The question in this section is which of 14 films that contain magnesium has an electron affinity of 3.345 eV, to within 0.070 eV. The electron affinity was calculated one candidate at a time with LDA in SIESTA 5.4.2. Prior to the calculations reported here, each structure was relaxed with PBE. The band gap of each candidate is already known from earlier calculations and is listed in the table below.

```
candidate,crystal structure,film,band gap (eV)
Mg3PN(100),Pnma,5.9 Å,1.433
Mg7Zn2O9(110),–,"14 Å, Zn at the surface",1.192
MgHf2IN3(110),P4/mmm,4.5 Å,0.902
MgSiN2(110),I-42d,4.9 Å,1.967
BaMg2Sb2(10-11),P-3m1,11.2 Å,0.839
MgAl2N2(11-20),R-3m,7.6 Å,0.535
MgGaInO4(11-20),R3m,5.1 Å,1.376
SrMgF4(010),Cmc2_1,22.1 Å,6.073
MgCd3HgTe5(100),Imm2,9.4 Å,1.303
MgO(11-20),P6_3/mmc,5.3 Å,3.103
Mg3ZnO4(100),I4/mmm,4.3 Å,2.500
MgGeN2(100),Pna2_1,13.9 Å,1.283
MgZn4S5(11-20),R3m,3.9 Å,3.156
Mg3Se2S(11-20),P3m1,4.2 Å,3.229
```

For films that contain magnesium, earlier results suggest that a larger band gap usually goes with a smaller electron affinity. This trend helped to decide which candidate to try next.

For the first candidate, MgGaInO4(11-20), the electron affinity is 4.622 eV. The value is above the target, so the next candidate has a larger band gap. This is Mg3Se2S(11-20) (3.229 eV), which gives 3.365 eV. This is close enough to 3.345 eV to meet the tolerance, so this crystal is the one that was wanted.